Locating a crystal of a given minimum direct gap among crystals of space group P3m1

Which of 10 crystals of space group P3m1 reaches a minimum direct gap of 2.6 eV within 0.1 eV? We answer this by calculating each candidate in turn with HSE06 in VASP. Before these calculations, we relax the crystal structures with PBEsol.

For every candidate, we know the mean atomic mass in advance, as the table shows.

| candidate | mean atomic mass (u) |
|---|---|
| GaAl3N4 | 25.84 |
| Zn4S3O | 46.71 |
| Al4Ga2SbAs5 | 61.98 |
| MgZn3S4 | 43.59 |
| Zn2CdTeS2 | 72.48 |
| Si3Ge13 | 64.28 |
| Si3PbC4 | 42.44 |
| BeHgS2 | 68.43 |
| MgZnCd2O4 | 47.31 |
| HgZnTe2 | 130.29 |

Earlier results for crystals of space group P3m1 show that those with a higher mean atomic mass mostly have a smaller minimum direct gap. This guides the choice of candidates.

The search starts with Si3Ge13 and yields 0.8 eV.

Too low. The next candidate, GaAl3N4, has a lower mean atomic mass (25.84 u) and yields 4.7 eV.

A linear estimate from the last two results suggests a mean atomic mass of about 46.54 u. Among those left, Zn4S3O is closest with 46.71 u. Its result is 2.0 eV.

A linear estimate from the last two results suggests a mean atomic mass of about 42.07 u. Among those left, Si3PbC4 is nearest, at 42.44 u. Its result is 2.1 eV.

The search rule, applied to the results so far, puts the mean atomic mass of the wanted crystal between 25.84 u and 42.44 u. No remaining candidate has a mean atomic mass in that window, so the screening stops here. The nearest value comes from Si3PbC4, with 2.1 eV.